This section looks for the isotropic strain at which the band gap of GaN (zinc blende) is 1.4 eV, within 0.1 eV. All runs use PBEsol in the unnamed plane-wave code. Calculations can be carried out only at the following settings: -0.79, -0.61, 0 and +1.46 %.

The search starts at 0 %, which gives 1.7 eV. The result lies above the target, but one run cannot tell which way to move. At -0.61 %, the second run gives 1.8 eV.

Next, a linear estimate through the last two runs gives about +1.83 %, so the run is made at +1.46 %, the nearest available. It gives 1.4 eV. Here the result falls within the tolerance, which concludes the search.